Our target is a volume per atom of 12.39 Å³ for AlNiCu (Imma), within 0.02 Å³, and the setting to vary is the pressure. Each run is an rVV10 calculation in the unnamed plane-wave code. Only certain settings are open to the calculations here, namely 0, 1.5, 3, 4.5 and 6 GPa.

Starting at 1.5 GPa, we obtain 12.75 Å³.
So far the value is too high. Since pressure lowers the volume per atom, the next setting to try is 4.5 GPa, which gives 12.50 Å³.
If the last two results are joined by a straight line, the target lies at about 5.8 GPa. The nearest setting available, 6 GPa, gives 12.39 Å³.
The result is within the tolerance, so the search finishes after three runs.